The task is to identify, among 9 crystals of four elements, a crystal whose maximum zone-centre phonon frequency without LO shift equals 440.4 cm⁻¹ within 10.0 cm⁻¹. Calculations are performed with PBEsol in VASP 6.6.1 for one candidate at a time.

Values of the bulk modulus from earlier calculations are available for all candidates and are listed below.

```
candidate   structure  bulk modulus (GPa)
Al6SbAs3P2       P3m1               72.07
K2Be2SbAs       P-6m2               36.93
TaWCN            Pmm2              383.82
TaAl5CuW       P4/mmm              152.71
TiNiRuSi2       I-4m2              191.16
Al2Ga3InN6       P31m              182.98
HgPb3Te3Se       Amm2               31.23
Al2AgAsSe2      I-4m2               64.76
TiCr2WC2         P4mm              291.01
```

Since earlier results for crystals of four elements show a higher maximum zone-centre phonon frequency without LO shift mostly accompanying a higher bulk modulus, this relation serves as a guide in the search.

1. The first candidate is TiNiRuSi2, for which the maximum zone-centre phonon frequency without LO shift comes out as 563.6 cm⁻¹.
2. Because the last result is too high, we move to Al6SbAs3P2, whose bulk modulus of 72.07 GPa is lower. The calculation yields 437.9 cm⁻¹.

The search thus ends with Al6SbAs3P2, whose value of 437.9 cm⁻¹ meets the target within the tolerance. It took two runs.